## Searching among crystals of space group Pmmm for a given density

The goal is a density of 4.2 g/cm³, to within 0.2 g/cm³, among 14 crystals of space group Pmmm. Candidates are calculated one after another with PBE in VASP.

For all candidates, the mean atomic mass is known in advance:

| candidate | mean atomic mass (u) |
|---|---|
| Mg3S2 | 27 |
| Al2P | 28 |
| KBe7 | 13 |
| ZrB2 | 38 |
| Ga3Sb | 83 |
| LiBe4 | 9 |
| Hf3SnS4 | 98 |
| ZrH4 | 19 |
| HfC4 | 45 |
| MgGa3As3 | 65 |
| Y3AlN4 | 44 |
| TiPdSe2 | 78 |
| GaN | 42 |
| CsB5 | 31 |

Guide for the choice: in earlier results for crystals of space group Pmmm, the density was mostly higher where the mean atomic mass was higher. Starting with Y3AlN4, the density comes out at 5.4 g/cm³. The result is above the target. We move to a lower mean atomic mass and take Al2P (28 u), which gives 2.3 g/cm³. The linear estimate is a mean atomic mass of about 38 u. Of the remaining candidates, ZrB2 comes closest with 38 u, and it gives 4.2 g/cm³. The crystal fits the target 4.2 g/cm³. The search is finished.